Here we look for the strain along [001] under uniaxial stress at which the density of NiPdGe2 (P2_1/m) equals 8.456 g/cm³, within 0.004 g/cm³, based on rev-vdW-DF2 calculations in CP2K 2026.2. Runs are available only at the following settings: -3.6, -2.4, -1.2 and 0 %.

The first calculation is done at -1.2 % and comes out at 8.426 g/cm³. At this point the value is too low. We know that stretching a crystal usually lowers its density. Following that, the next choice is -3.6 %, and the result is 8.481 g/cm³. A linear estimate based on the last two runs suggests -2.5 %. Since -2.4 % is the nearest setting available, that is where the next run goes. It gives 8.455 g/cm³. With 8.455 g/cm³ at -2.4 %, the target of 8.456 g/cm³ is met, after three runs in total.